# Finding a target band gap among crystals that contain lutetium

The question was which of 10 crystals that contain lutetium had a band gap of 4.30 eV, within 0.20 eV. We calculated the band gap one candidate at a time, with r2SCAN+D3(BJ) in VASP 6.6.1. A prior relaxation with r2SCAN supplied the crystal structures. Each candidate came with a known mean atomic mass, shown below.

| candidate | mean atomic mass (u) |
|---|---|
| LuZnCuAs2 (P3m1) | 90.75 |
| LuInO3 (R-3) | 67.56 |
| LuAuSeS (I4_1md) | 120.74 |
| LuCdCuAs2 (P3m1) | 100.15 |
| LuAgSeS (I4_1md) | 98.47 |
| LaLuSe3 (C2/m) | 110.16 |
| LaLuS3 (C2/m) | 82.01 |
| LuPb2AsO6 (P4/mmm) | 76.03 |
| LuMgCuAs2 (P3m1) | 82.53 |
| LuBO3 (R-3c) | 46.76 |

Among crystals that contain lutetium, a higher mean atomic mass had mostly gone with a smaller band gap in earlier results. We used this to choose.

LuZnCuAs2 was calculated first. The band gap was 0.26 eV. Too low. The next candidate needed a lower mean atomic mass. LuBO3 had 46.76 u and gave 5.72 eV. This was too high. We picked LuInO3, with a higher mean atomic mass of 67.56 u. The result was 3.28 eV. The search ended without a match. The results so far and the search rule put the wanted mean atomic mass between 46.76 u and 67.56 u. No untried candidate lay in that range. The closest result was that of LuInO3, at 3.28 eV.